Which of 9 crystals of space group P-6m2 that contain silicon has a maximum zone-centre phonon frequency without LO shift of 366.8 cm⁻¹, within 10.0 cm⁻¹? To answer this, the maximum zone-centre phonon frequency without LO shift is computed with PET-OMAD-S, using UPET, for one candidate at a time.

For all candidates, the mean atomic mass is available in advance, as shown below.

```
candidate  mean atomic mass (u)
SiC                       20.05
SiSn                      73.40
Si3Ge                     39.22
Mo2SiC                    58.00
TiWSi2                    71.97
Lu2Sc2Si3                 74.87
ZrTiSi2                   48.82
Nb2SiC                    56.48
La2Y2Si3                  77.13
```

For crystals of space group P-6m2 that contain silicon, earlier results show a general trend: where the mean atomic mass is higher, the maximum zone-centre phonon frequency without LO shift is mostly lower. This trend guides the choice. The first candidate is SiC, whose maximum zone-centre phonon frequency without LO shift comes out as 915.2 cm⁻¹. This is too high, so the next candidate should have a higher mean atomic mass: Lu2Sc2Si3, with 74.87 u. It gives 362.0 cm⁻¹. Since this result is within the tolerance of the target value, the search among the candidates is complete.